A screen of crystals of four elements for a chosen effective hole mass

The search covers 11 crystals of four elements. Target: an effective hole mass of 1.534 mₑ, within 0.060 mₑ. Each run is one PBEsol+D3(BJ) calculation in GPAW 26.7.0 for one candidate. The structures used here come from an earlier relaxation with r2SCAN.

Here is the band gap for each candidate, taken from earlier calculations.

```
candidate   structure  band gap (eV)
ZnIn2SnO6          R3            1.2
AlGa2In3P6         Cm            0.9
AlInAg2Te4        I-4            0.5
Al2Ga6AsP7       P3m1            1.2
MgCd5SeS5        P31m            1.2
AlInAsP            Cm            1.0
Li8GeSnO8        Amm2            3.3
Al3In3As5P         Cm            0.7
NaCdBO3          C2/c            2.1
In2CdSe2S2         C2            1.1
Cd5PbSe3S3       P3m1            0.8
```

For crystals of four elements, a larger band gap mostly means a larger effective hole mass. We use this to choose the next candidate. The search begins with Cd5PbSe3S3, which gives 0.388 mₑ. Too low. We move to a larger band gap and pick NaCdBO3, whose band gap is 2.1 eV. This gives 1.569 mₑ. So the search ends with this crystal, close enough to 1.534 mₑ.